### Matching a wanted volume per atom within a set of crystals of space group Fm-3m

Among 11 crystals of space group Fm-3m, one was sought whose volume per atom came to 47.5 Å³, to within 1.0 Å³. The candidates were calculated one by one with r2SCAN, using VASP 6.6.1.

For every candidate, the mean atomic mass had been known beforehand. The values are given below.

```
candidate   mean atomic mass (u)
Cs3BiBr6                     109
Rb2BiAsO6                     55
LiScAg2Cl6                    48
K2NiF6                        28
La2CrNiO6                     48
BaSrGe6                       83
Sr2CaMoO6                     41
Ba2FePbO6                     63
La2AlFeSe6                    83
Cs3ScBr6                      92
Ca6SbAsN2                     47
```

In choosing among the candidates, use was made of earlier results for crystals of space group Fm-3m: those with a higher mean atomic mass had mostly shown a larger volume per atom. The first crystal calculated was Cs3ScBr6. Its volume per atom came out at 43.6 Å³. Too low a value led to Cs3BiBr6, whose mean atomic mass of 109 u was higher. The calculation gave 48.1 Å³. This result met the target of 47.5 Å³ within the tolerance, so the crystal sought had been identified after two runs.